# Biaxial strain in the (0001) plane and the mean nearest-neighbour distance of GaBSbAs (R3m)

We seek the biaxial strain in the (0001) plane at which GaBSbAs (R3m) has a mean nearest-neighbour distance of 2.2432 Å, within 0.0010 Å. The answer comes from r2SCAN calculations in VASP. The calculations can be done at 0, +0.8, +1.6 and +2.4 % only.

The search begins at 0 %, with a result of 2.2288 Å. The value so far is too low. It is known that stretching a crystal usually moves its atoms apart. The next run therefore used +1.6 % and gave 2.2430 Å. This is within the tolerance, and the search ends.